## Tuning the volume per atom of LaRu4P12 (Im-3) by strain along [001] under uniaxial stress

The strain along [001] under uniaxial stress at which LaRu4P12 (Im-3) has a volume per atom of 15.71 Å³ (tolerance 0.01 Å³) is determined from a series of PET-MAD-S 1.6 calculations with UPET. Calculations are available only at -1, -0.5, 0, +0.5 and +1 %.

At 0 %, the calculation yields 15.60 Å³. It is known that stretching a crystal usually gives it more volume. As the value so far is too low, the search continued with +1 %. The result was 15.71 Å³. This satisfies the tolerance for the target value 15.71 Å³, and the search ends after two runs.